We search 14 crystals that contain indium for a transverse speed of sound of 4.206 km/s, within 0.080 km/s, calculating one candidate at a time with PET-MAD-S 1.6 in UPET 0.3.1.

Below, the mean atomic mass is listed for each candidate. These values are already known.

```
candidate      structure  mean atomic mass (u)
AlGaIn4P6           P3m1                    62
InAg2Sn             Cmmm                   112
Ta4InTe4Se4        F-43m                   128
Y2GaIn3N6             Cm                    56
GaIn3Sb3N           Amm2                    99
AlIn2P3            I-4m2                    58
VInSi2O8           I-4m2                    29
GaIn2Cu3Se3S3       P31m                    69
InBBiAs              R3m                   102
Li3In              Fm-3m                    34
ScGa2In3N6            Cm                    51
Al2In4As3N3           Cm                    65
AlInAsP             Pmm2                    62
AlGa2InSb3P           P1                    85
```

Earlier results for crystals that contain indium show that those with a higher mean atomic mass mostly have a lower transverse speed of sound. This guides the choice among the candidates.

1. For Ta4InTe4Se4, calculated first, the result is 1.335 km/s.
2. This is too low, so a crystal with a lower mean atomic mass is next: VInSi2O8, with 29 u. It gives 4.226 km/s.

The search stops here, since this crystal meets the requirement. It took two runs.